Using CP2K with PBE, we determined which strain along [0001] under uniaxial stress brings the volume per atom of ZrNb2V3N6 (P3m1) to 10.066 Å³, allowing a deviation of 0.009 Å³. Runs are available at -1, 0, +1 and +2 % and at no other settings.

At 0 %, the calculated value is 10.007 Å³. The current value is too low. As stretching a crystal usually gives it more volume, the appropriate next setting is +2 %, and this yields 10.125 Å³.

The last two values, joined by a straight line, point to about +1.0 %. Since +1 % is the closest available setting, it was used next and gives 10.065 Å³. This meets the target within the tolerance, and the search is therefore complete.